Among 11 crystals that contain cadmium, find one with a minimum direct gap of 3.0 eV to within 0.1 eV. Each candidate needs its own G0W0@r2SCAN calculation in VASP. Structural relaxation was done first, with r2SCAN, not with the method used for the values here. The mean atomic mass is already known for every candidate. It is listed below.

| candidate | structure | mean atomic mass (u) |
|---|---|---|
| Cd2Pb2TeS3 | R3m | 107.9 |
| MgCdSeS | Pmm2 | 61.9 |
| CdHgSeS | Pmm2 | 106.0 |
| Cd2SeS | I-42d | 84.0 |
| ZnCd3S4 | I-42m | 66.4 |
| MgCd3S4 | I-42m | 61.2 |
| Cd2PbSe3 | P3m1 | 111.5 |
| BeCd2Se3 | P3m1 | 78.5 |
| Mg2ZnCdO4 | P3m1 | 36.3 |
| ZnCd5S6 | P3m1 | 68.3 |
| MgCd2Se3 | P3m1 | 81.0 |

Among crystals that contain cadmium, a higher mean atomic mass mostly goes with a smaller minimum direct gap. We use this to choose the next candidate.

The first candidate is MgCd2Se3. Its minimum direct gap comes out at 2.1 eV. The value falls short. We choose MgCd3S4 next, since its mean atomic mass, 61.2 u, is lower. It gives 3.0 eV. This crystal meets the target of 3.0 eV. The search is complete.